# Selection of a crystal by band gap from crystals of four elements

The aim is to find, among 8 crystals of four elements, one with a band gap of 3.0 eV, within 0.1 eV. Candidates are calculated one after the other with PBE in CP2K.

From earlier calculations, the formation energy is known for each candidate. The values are:

```json
[
  {"candidate": "InAgTeSe (I2_12_12_1)", "formation energy (eV/atom)": -0.34},
  {"candidate": "AlIn3SbN3 (Pmm2)", "formation energy (eV/atom)": 0.07},
  {"candidate": "AlGaCu2Se4 (P-3m1)", "formation energy (eV/atom)": -0.37},
  {"candidate": "K2MgZnF6 (Fm-3m)", "formation energy (eV/atom)": -2.88},
  {"candidate": "Ga4SbAs2P (P-42m)", "formation energy (eV/atom)": -0.30},
  {"candidate": "Li3NbTe4O12 (P1)", "formation energy (eV/atom)": -1.43},
  {"candidate": "AlGaIn2O4 (P312)", "formation energy (eV/atom)": -1.75},
  {"candidate": "Ca2WSeO8 (I-4)", "formation energy (eV/atom)": -2.11}
]
```

Among crystals of four elements, a higher formation energy has mostly gone with a smaller band gap in earlier results. The search uses this as a guide.

Run 1: AlIn3SbN3, with a band gap of 0.0 eV. The result falls short of the target. Next comes Li3NbTe4O12, whose formation energy is lower at -1.43 eV/atom. Result: 3.0 eV. The search ends with this crystal.